At what biaxial strain in the (001) plane is the Young's modulus of GaB2PN2 (I-4m2) equal to 370.3 GPa, within 4.0 GPa? PBEsol calculations in Quantum ESPRESSO give the answer. Calculations can be done at 0, +1.2, +2.4 and +3.6 % and at no other setting.

The search starts at 0 %, with a result of 391.5 GPa. Starting at the extreme setting left a value that is too high. Every remaining setting lies on one side. The next run uses +2.4 % and gives 358.5 GPa. The last two results, joined by a straight line, hit the target at about +1.5 %. A run at +1.2 %, the nearest setting, gives 377.0 GPa. No available setting reaches 370.3 GPa within the tolerance. The results for +1.2 % and +2.4 %, which are neighbours, enclose it. Of these, +1.2 % is closer, giving 377.0 GPa. Drawing a straight line between them, the target is met near +1.6 %.